Finding the biaxial strain in the (001) plane that gives B6PN5 (Cm) the wanted density

At which biaxial strain in the (001) plane does the density of B6PN5 (Cm) reach 3.337 g/cm³, within 0.010 g/cm³? We answer this with GFN1-xTB calculations in tblite. We can run the calculations only at -2.4, -1.2, 0, +1.2 and +2.4 %.

At −1.2 %, the first calculation yields 3.395 g/cm³. With the value too high, we turn to 0 %, because stretching a crystal usually lowers its density. This run gives 3.334 g/cm³. That is close enough to the target of 3.337 g/cm³, and the search ends.